This run series determines the pressure at which the shortest interatomic distance of CoSn (P6/mmm) reaches 2.48 Å, within 0.01 Å. Each run is a PBE calculation in the unnamed plane-wave code. Only the settings -2, -1, 0, 1.8, 4.2, 9, 18, 30, 45 and 60 GPa are available for runs.

The search starts at 0 GPa. The result is 2.61 Å. The value so far is too high. Since pressure usually brings the atoms closer together, the next setting is taken from the side this points to. That setting is 9 GPa. It gives 2.56 Å.

Fitting a straight line to the last two runs gives an estimate of 23.4 GPa. The run is made at 18 GPa, the nearest available setting. The result is 2.52 Å. The last two results define a straight line. This line meets the target at about 27.0 GPa. The next run uses the nearest setting, 30 GPa, and gives 2.48 Å. The target of 2.48 Å is reached within the tolerance. The search stops after four runs.